The search covers 10 crystals of space group P3m1 that contain arsenic, looking for an elastic constant C11 of 74.0 GPa with a tolerance of 4.0 GPa. Each candidate is calculated separately with PET-OMAD-S in UPET 0.3.1. Values of the mean nearest-neighbour distance, known from earlier calculations, are given for each candidate in the table below.

```json
[
  {"candidate": "CaPb2BiAs", "mean nearest-neighbour distance (Å)": 3.06},
  {"candidate": "In4SbAs3", "mean nearest-neighbour distance (Å)": 2.66},
  {"candidate": "Al6AsP5", "mean nearest-neighbour distance (Å)": 2.37},
  {"candidate": "AlBiAsP", "mean nearest-neighbour distance (Å)": 2.51},
  {"candidate": "MgPbAs2", "mean nearest-neighbour distance (Å)": 2.63},
  {"candidate": "AlGa2SbAs2", "mean nearest-neighbour distance (Å)": 2.48},
  {"candidate": "CaSn2BiAs", "mean nearest-neighbour distance (Å)": 2.95},
  {"candidate": "Al3Ga3Sb2As4", "mean nearest-neighbour distance (Å)": 2.49},
  {"candidate": "Mg2BeAsP", "mean nearest-neighbour distance (Å)": 2.48},
  {"candidate": "B3Sb2As", "mean nearest-neighbour distance (Å)": 2.17}
]
```

For crystals of space group P3m1 that contain arsenic, earlier results link a larger mean nearest-neighbour distance with a lower elastic constant C11 in most cases, which indicates where to look next.

AlGa2SbAs2 comes first and gives 107.3 GPa.

The value is too high, which points to a larger mean nearest-neighbour distance. The next candidate, MgPbAs2 at 2.63 Å, gives 66.2 GPa.

Since the result falls short of the target, the next choice is AlBiAsP, whose mean nearest-neighbour distance of 2.51 Å is smaller. It yields 68.6 GPa.

The value is too low, which points to a smaller mean nearest-neighbour distance. The next candidate, Al3Ga3Sb2As4 at 2.49 Å, gives 107.2 GPa.

At this point the search is closed without a result. Its guiding rule and the values obtained so far require mean nearest-neighbour distance between 2.49 Å and 2.51 Å. The untried candidates all lie outside this window. The nearest computed value was AlBiAsP's, at 68.6 GPa.